We look for a band gap of 2.818 eV, to within 0.100 eV, among 13 crystals that contain nitrogen, calculating the candidates one by one with PW91 in VASP. All structures used here had first been relaxed with PBEsol. For every candidate we already know the mean atomic mass, given in the following table.

```json
[
  {"candidate": "Ba2N", "structure": "R-3m", "mean atomic mass (u)": 96.22},
  {"candidate": "ScAlN2", "structure": "R3m", "mean atomic mass (u)": 24.99},
  {"candidate": "AlB2PN2", "structure": "Cm", "mean atomic mass (u)": 17.93},
  {"candidate": "Si2N2O", "structure": "Cmc2_1", "mean atomic mass (u)": 20.04},
  {"candidate": "GaAlN2", "structure": "P-4m2", "mean atomic mass (u)": 31.18},
  {"candidate": "HfCrCN", "structure": "P3m1", "mean atomic mass (u)": 64.13},
  {"candidate": "HfMo2N3", "structure": "C2/m", "mean atomic mass (u)": 68.74},
  {"candidate": "Ge2N2O", "structure": "Cmc2_1", "mean atomic mass (u)": 37.85},
  {"candidate": "ZrHfCr2C2N2", "structure": "P3m1", "mean atomic mass (u)": 53.22},
  {"candidate": "ScAlAsN", "structure": "P3m1", "mean atomic mass (u)": 40.22},
  {"candidate": "Sc3GaN4", "structure": "C2/c", "mean atomic mass (u)": 32.58},
  {"candidate": "AlB2N3", "structure": "I-4m2", "mean atomic mass (u)": 15.10},
  {"candidate": "Ti2Mo2CN", "structure": "Cmmm", "mean atomic mass (u)": 52.28}
]
```

To choose the next candidate, we rely on a trend seen in earlier results for crystals that contain nitrogen: a higher mean atomic mass mostly comes with a smaller band gap. The first candidate is Si2N2O, and its band gap comes out as 5.008 eV. The result is above the target, so we pick a crystal with a higher mean atomic mass. Ti2Mo2CN, at 52.28 u, gives 0.000 eV. A straight line through the last two results puts the target at a mean atomic mass of about 34.14 u. Of the candidates left, Sc3GaN4 comes nearest (32.58 u), and it gives 0.691 eV. To bring the result up, we choose ScAlN2, whose mean atomic mass is lower at 24.99 u. The calculation gives 3.045 eV. Going by a linear estimate through the last two results, the target lies at a mean atomic mass near 25.72 u. Among the remaining crystals, GaAlN2 is closest with 31.18 u, and it gives 2.863 eV. With this result inside the tolerance, the search has found its crystal after five runs.